Finding the right maximum zone-centre phonon frequency without LO shift among crystals that contain zinc

The goal was to find, among 13 crystals that contain zinc, a crystal with a maximum zone-centre phonon frequency without LO shift of 228 cm⁻¹, give or take 20 cm⁻¹. Candidates were calculated one by one with MACE-MPA-0 in MACE 0.3.16. The table below shows the volume per atom for every candidate, taken from earlier calculations.

```
candidate    structure  volume per atom (Å³)
Zn3CdTe2Se2         Pm                 28.13
Ti4ZnPbC2        P-6m2                 14.78
ZnCu7             P2/m                 12.27
Zn6GeO7           C2/m                 10.67
CaZn5CdCo5        P3m1                 15.13
Li2ZnGeO4         C2/m                  9.34
Zn2Al3GaO8        R-3m                 10.03
Zn3Ag3GeSn          Pm                 18.18
Mg2ZnCdO4         Amm2                 14.01
Zn4CdAu2Pt        R-3m                 16.27
LaZnPd2       P6_3/mmc                 20.87
LiLaZn4Ge4        P4mm                 19.71
ZnAg         CsCl type                 16.09
```

Among crystals that contain zinc, a larger volume per atom had mostly gone together with a lower maximum zone-centre phonon frequency without LO shift in earlier results. The search made use of this. The search began with LaZnPd2, which gave 165 cm⁻¹. Since the value was below the target, LiLaZn4Ge4 was tried next, with a smaller volume per atom of 19.71 Å³. The result was 224 cm⁻¹. This crystal met the target, and the search ended there.